## Screening films that contain mercury for a given ionisation energy

Which of 11 films that contain mercury has an ionisation energy of 5.48 eV, within 0.03 eV? To answer this, the ionisation energy is computed with PBE, using VASP, for one candidate at a time. The table below lists the mean nearest-neighbour distance of each candidate, taken from earlier calculations.

| candidate | crystal structure | film | mean nearest-neighbour distance (Å) |
|---|---|---|---|
| Cd4HgS5(11-20) | R3m | 8.4 Å | 2.51 |
| Hg2TeSe(11-20) | R3m | 6.9 Å | 2.71 |
| ZnHgTeSe(11-20) | R3m | 6.6 Å | 2.58 |
| HgTe(110) | – | 7 Å, Te at the surface | 2.83 |
| ZnCdHgTe3(010) | Imm2 | 4.6 Å | 2.71 |
| Hg3TeSe2(010) | Imm2 | 6.8 Å | 2.69 |
| HgCdSe2(11-20) | – | 9 Å, Se at the surface | 2.64 |
| ZnCd3HgTe5(11-20) | R3m | 6.9 Å | 2.77 |
| HgZnTe2(11-20) | R3m | 9.1 Å | 2.69 |
| ZnCdHgS3(010) | Cm | 4.1 Å | 2.35 |
| ZnCdHgSe3(11-20) | P3m1 | 6.4 Å | 2.54 |

Among films that contain mercury, a larger mean nearest-neighbour distance has mostly gone with a lower ionisation energy in earlier results, and the search makes use of this.

1. The calculation for ZnHgTeSe(11-20), the first candidate, gives 5.31 eV.
2. Since the result is below the target, a crystal with a smaller mean nearest-neighbour distance is chosen next. This is Cd4HgS5(11-20), whose mean nearest-neighbour distance is 2.51 Å, and its result is 5.91 eV.
3. A straight line through the last two results places the target at a mean nearest-neighbour distance of about 2.56 Å. Of the remaining candidates, ZnCdHgSe3(11-20) comes nearest, with 2.54 Å, and it gives 5.58 eV.

The search ended without a match. Judging from the results so far and the rule that guided the search, the sought crystal should have a mean nearest-neighbour distance between 2.54 Å and 2.58 Å, but none of the untried candidates falls in that range. The closest result, 5.58 eV, belonged to ZnCdHgSe3(11-20).